The work function of 8 films with (101) faces is calculated one candidate after another with LDA in VASP 6.6.1, until one is within 0.040 eV of 3.979 eV. Earlier calculations provide the mean nearest-neighbour distance for all candidates, as listed below.

```
candidate        crystal structure                     film  mean nearest-neighbour distance (Å)
Mg2Ni(101)                  I4/mcm                    9.9 Å                                2.489
Ta2Ni(101)                  I4/mcm                    7.5 Å                                2.486
Hf10Al2Si3(101)                  –  10 Å, Al at the surface                                2.689
Hf10Ga2Si3(101)                  –  10 Å, Ga at the surface                                2.683
Ni2CuAg(101)                     –   8 Å, Ag at the surface                                2.417
NiCu(101)                   P4/mmm                    8.0 Å                                2.408
Hf2Si(101)                  I4/mcm                   10.0 Å                                2.671
AlNi2Cu(101)                     –   8 Å, Al at the surface                                2.429
```

For films with (101) faces, earlier results indicate that the work function is mostly smaller when the mean nearest-neighbour distance is larger. This rule guided the next choice. The search begins with Ni2CuAg(101), which gives 5.053 eV. The value exceeds the target. Next is Hf2Si(101), whose mean nearest-neighbour distance is larger, at 2.671 Å. The result is 3.740 eV. Too low a value calls for a smaller mean nearest-neighbour distance. The next candidate, Mg2Ni(101) with 2.489 Å, gives 3.953 eV. This is the crystal being searched for, and the search ends after three runs.